### Finding the biaxial strain in the (110) plane that gives CsKAgBiBr6 (F-43m) the wanted mean nearest-neighbour distance

The goal is a mean nearest-neighbour distance of 2.9928 Å for CsKAgBiBr6 (F-43m), with a tolerance of 0.0010 Å, and the setting we vary is the biaxial strain in the (110) plane. Each run is a PET-MAD-S 1.6 calculation in UPET 0.3.1. We can only run the calculation at a fixed set of settings, namely 0, +0.75, +1.5 and +2.25 %.

Our first setting is 0 %, and it gives 3.0307 Å. So the opening run was at the edge of the range, and it gave too high a value. There is no room to go further out, which means every remaining candidate is on one side. We take +0.75 % next and get 2.9960 Å. That step went the right way, but not far enough, so we go further, to +1.5 %. It gives 2.9923 Å. That meets the target of 2.9928 Å within the tolerance. The search took three runs in total. If we interpolate between the runs, exactly 2.9928 Å would come at about +1.399 %.